Here is a search problem. For HfSiC2 (P3m1), at which biaxial strain in the (0001) plane does the minimum direct gap come to 0.949 eV within 0.005 eV? The runs use PBE in GPAW 26.7.0. For this exercise, a calculation can be done at -3, -1.5, 0, +1.5 and +3 %, but not in between or beyond these values.

Run one is at 0 % and yields 0.927 eV. Since the result is too low and one point says nothing about the trend, we also try +1.5 %. This gives 0.950 eV. We are within the tolerance now, and the search stops.